**The pressure at which Zr2Si3Sn2C3 (P3m1) reaches the target volume per atom**

The task is to determine the pressure that brings the volume per atom of Zr2Si3Sn2C3 (P3m1) to 16.048 Å³ ± 0.040 Å³, by calculations with r2SCAN in GPAW 26.7.0. Only the settings 0, 2, 4 and 6 GPa can be computed.

The search begins at 0 GPa, which gives 16.553 Å³. It is established that pressure lowers the volume per atom. With the value so far too high, the search continues at 2 GPa. The result is 16.281 Å³. A straight line through the last two runs reaches the target at about 3.7 GPa. The nearest available setting is 4 GPa, which gives 16.030 Å³. The search ends here, after three runs. The result is within the tolerance.